Searching crystals of space group R3m for a target band gap

The aim is to find, among 14 crystals of space group R3m, one with a band gap of 2.85 eV to within 0.10 eV. I compute the band gap for one candidate at a time using PBE in SIESTA 5.4.2.

Earlier calculations give the formation energy for each candidate, as summarised below.

<table>
<tr><th>candidate</th><th>formation energy (eV/atom)</th></tr>
<tr><td>K4ZnSbAs</td><td>−0.474</td></tr>
<tr><td>NiPtRu2Si8</td><td>−0.317</td></tr>
<tr><td>Mg4Te2SeS</td><td>−1.094</td></tr>
<tr><td>Mg2Zn5CdO8</td><td>−1.706</td></tr>
<tr><td>YSc3InN5</td><td>−1.605</td></tr>
<tr><td>SnPbTe3</td><td>−0.208</td></tr>
<tr><td>ScBiO3</td><td>−2.431</td></tr>
<tr><td>SnPbTeSe</td><td>−0.457</td></tr>
<tr><td>HgRuP2</td><td>0.117</td></tr>
<tr><td>TaNb2WSi4</td><td>0.006</td></tr>
<tr><td>TaNb2WB4</td><td>−0.580</td></tr>
<tr><td>Al2NiAg</td><td>−0.065</td></tr>
<tr><td>ZrHfNi2Sn2</td><td>−0.613</td></tr>
<tr><td>Mg5SeS4</td><td>−1.401</td></tr>
</table>

In earlier results for crystals of space group R3m, candidates with a higher formation energy mostly showed a smaller band gap. I choose the next candidate accordingly.

1. A first calculation for Al2NiAg yields 0.00 eV.
2. Too low. A crystal with a lower formation energy comes next, namely ScBiO3 at −2.431 eV/atom, which gives 2.81 eV.

I therefore take this crystal as the one I was looking for, since its result meets the target within the tolerance. In total I made two runs.